Here is a search problem. For Si2GeSnO8 (Cmm2), at which biaxial strain in the (001) plane does the volume per atom come to 8.818 Å³ within 0.020 Å³? The runs use r2SCAN in VASP. Only the settings -3, -2, -1 and 0 % are open to us, so we work with these.

As a starting point we take 0 %, which gives 9.201 Å³. With the result too high, we use a piece of physics: stretching a crystal usually gives it more volume. That puts the next setting at -2 %, and the calculation gives 8.946 Å³. From the last two results, a straight line suggests about -3.0 %. So we try -3 %, the nearest available setting. The result is 8.825 Å³. This is within the tolerance, so the search ends here.